Calculations with PBEsol in VASP are performed on one candidate at a time to find which of 11 crystals that contain lead has a Debye temperature of 199.4 K, within 10.0 K. The following table lists the candidates together with their volume per atom, taken from earlier calculations.

```
candidate	structure	volume per atom (Å³)
La3PbC	Pm-3m	27.6
Cs2CdPbH6	Fm-3m	17.0
MgPbSe2	P4/mmm	25.0
NaPbO2	P4/mmm	13.7
SrTi2PbO6	Pmm2	12.1
Si3Pb	P-4m2	24.1
Li2TlPb	Heusler	20.9
Sc3PbB	Pm-3m	19.9
BaHf2PbO6	P4/mmm	14.1
CaSn2Pb	P4/mmm	26.8
Ag2PbS2	P-3m1	21.3
```

Earlier results indicate that, within crystals that contain lead, the Debye temperature mostly falls as the volume per atom rises: those with a larger volume per atom have a lower Debye temperature. The search was directed on this basis. Calculation of NaPbO2 as the first candidate yields 368.3 K. The value is too high, and Ag2PbS2, having a larger volume per atom of 21.3 Å³, is therefore examined. It gives 204.0 K. This crystal meets the target within the tolerance and is thus the one being looked for.